This run series determines the biaxial strain in the (0001) plane at which the mean nearest-neighbour distance of Li2TaNbO6 (R-3) reaches 2.014 Å, within 0.003 Å. Each run is a PBE calculation in Quantum ESPRESSO. Runs are possible only at the following settings: -1.5, 0, +1.5 and +3 %.

Run one uses 0 %. It yields 1.998 Å. The value so far is too low. Since stretching a crystal usually moves its atoms apart, the next setting is taken from the side this points to. That setting is +1.5 %. It gives 2.012 Å. This meets the tolerance. The workflow ends the search.